Which of these 10 crystals that contain tin has a shear modulus of 31 GPa, within 2 GPa? The shear modulus is calculated with PET-OMAD-S in UPET 0.3.1, one candidate at a time.

Earlier calculations already give the volume per atom for every candidate, as listed here.

\begin{tabular}{lr}
\hline
candidate & volume per atom (Å³) \\
\hline
Nb6SnSb (Pm-3) & 18.076 \\
Sn3PbSe4 (Pm-3m) & 26.847 \\
Ti4PdPt3Si2Sn2 (Cmm2) & 17.931 \\
Si2GeSn (P4/mmm) & 19.639 \\
Sn3Te2S (P-3m1) & 28.305 \\
Ge2SnPb (P3m1) & 30.106 \\
Si4GeSnC6 (Cm) & 11.465 \\
LiAlSn (half-Heusler) & 21.602 \\
Si5GeSn2 (P1) & 23.523 \\
Ge5Sn2Pb3 (R3m) & 30.417 \\
\hline
\end{tabular}

Among crystals that contain tin, a larger volume per atom has mostly gone with a lower shear modulus in earlier results. That is a useful guide for picking the next candidate.

1. First up is Sn3Te2S, with a result of 23 GPa.
2. Too low. Moving to a smaller volume per atom, the next choice is Sn3PbSe4 (26.847 Å³), which yields 22 GPa.
3. This does not follow the rule of thumb: Sn3PbSe4 moves away from the target. Other factors besides the volume per atom play a part, so more candidates are tried. Since the result is below the target, a crystal with a smaller volume per atom comes next. LiAlSn, at 21.602 Å³, gives 28 GPa.
4. A linear estimate from the last two results points to a volume per atom of about 18.980 Å³. Si2GeSn, at 19.639 Å³, is the nearest of those left, and its result is 32 GPa.

That is close enough to 31 GPa, which makes this the crystal the search was after.